We searched 11 crystals that contain indium for one with a band gap of 4.24 eV, within 0.10 eV, computing the band gap of each candidate in turn with r2SCAN in VASP 6.6.1.

The table below lists the mean nearest-neighbour distance of each candidate, as known from earlier calculations.

```
candidate   structure  mean nearest-neighbour distance (Å)
In2Au9Sn        P-3m1                               2.9447
AlGaIn3Sb5         Cm                               2.7200
InBi        rock salt                               3.1297
NbInC2         P6_3mc                               2.0575
In3Os        P4_2/mnm                               2.6756
LaAl2InO6         R32                               1.9728
Ba2InSbO6       Fm-3m                               2.1958
AlInAsP            Pm                               2.4586
Al5InN6          C2/m                               2.0119
In3Cu2          P-3m1                               2.7168
ScGaIn2N4         R3m                               2.2445
```

Among crystals that contain indium, a larger mean nearest-neighbour distance has mostly gone with a smaller band gap in earlier results, and this guides which candidate to try.

The first candidate is In3Os, whose band gap comes out as 0.61 eV. The value is below the target, and the next candidate therefore has a smaller mean nearest-neighbour distance. For Al5InN6, with 2.0119 Å, the result is 4.19 eV. With this the target of 4.24 eV is met within the tolerance, and this crystal is the answer.